This search targets a lattice parameter a of 4.505 Å (within 0.002 Å) for IrO2 (rutile), varying the share of O replaced by C. All runs use r2SCAN in the unnamed code. Runs can be performed at 0, 3.12, 6.25 and 12.5 %, but not at any intermediate setting.

Starting at 3.12 %, we obtain 4.497 Å.

Too low so far. To see which way to move, we add a run at 6.25 %, giving 4.506 Å.

This matches the target of 4.505 Å within the tolerance, so the search ends.